Screening crystals of space group I4/mcm by density

Which of 11 crystals of space group I4/mcm has a density of 15.22 g/cm³, within 0.20 g/cm³? The density is calculated with MACE-MPA-0 in MACE, one candidate at a time.

For every candidate, the mean atomic mass is known in advance, as the table shows.

| candidate | mean atomic mass (u) |
|---|---|
| MgSb2 | 89 |
| Hf2Ir | 183 |
| SrTiO3 | 37 |
| CoSn2 | 99 |
| GaS | 51 |
| Ba4NaBi3O | 135 |
| Ba3GaO5 | 62 |
| MgTiO3 | 24 |
| CaTiO3 | 27 |
| GaTe | 99 |
| Ni2B | 43 |

In earlier results for crystals of space group I4/mcm, a higher density mostly came with a higher mean atomic mass, so the mean atomic mass serves as a guide.

The search opens with MgTiO3, and the result is 3.73 g/cm³.

Since the value falls short, we turn to Hf2Ir, with a higher mean atomic mass of 183 u. The result is 15.30 g/cm³.

This crystal meets the target, so the search is done.